Which of 9 crystals of space group Cc reaches a band gap of 6.9 eV, within 0.2 eV? We compute candidates one by one using HSE06@PBE in GPAW 26.7.0. Before these calculations, another method, PBE, relaxes the crystal structures.

For guidance we list the known mean atomic mass of each candidate:

```
candidate  mean atomic mass (u)
Al3AsP2                      36
Ga3AsP2                      58
YAlGaN3                      38
AlP3O9                       20
YInTe3                      117
BaSeS                        83
Au2SiS3                      86
InP3O9                       27
Li2GeS3                      30
```

For crystals of space group Cc, earlier results link a higher mean atomic mass to a smaller band gap in most cases. That guides which candidate comes next. First candidate: Li2GeS3. Its band gap comes out at 3.4 eV. Too low. We pick AlP3O9 with a lower mean atomic mass of 20 u and obtain 7.6 eV. A straight line through the last two results puts the target at a mean atomic mass of about 22 u. Of the candidates left, InP3O9 comes nearest (27 u) and gives 6.3 eV. The search stops here after three runs. The results so far and the search rule put the wanted mean atomic mass between 20 u and 27 u, but none of the untried candidates falls in that range. The closest result is 6.3 eV for InP3O9.